Among 9 crystals with the zinc-blende structure, I looked for one with a band gap of 2.5 eV within 0.1 eV, calculating the band gap with HSE06 in VASP for one candidate at a time. Before these calculations, I had relaxed all structures with r2SCAN.

The candidates and their known mean atomic masses are shown in the table below.

```
candidate,mean atomic mass (u)
GeC,42
CoN,36
ZnS,49
BP,21
AlP,29
BSb,66
GeSn,96
MgO,20
HgSe,140
```

Among crystals with the zinc-blende structure, a higher mean atomic mass has in earlier calculations mostly gone together with a smaller band gap, and I relied on this to choose the next candidate.

1. The first candidate was HgSe, for which I obtained a band gap of 0.0 eV.
2. That is too low. Moving to a lower mean atomic mass, I calculated GeSn, whose mean atomic mass is 96 u, and found 0.0 eV.
3. Since the result is below the target, the next candidate was GeC, with a lower mean atomic mass of 42 u. This gave 2.4 eV.

This agrees with 2.5 eV within the tolerance, so no further candidates needed to be examined.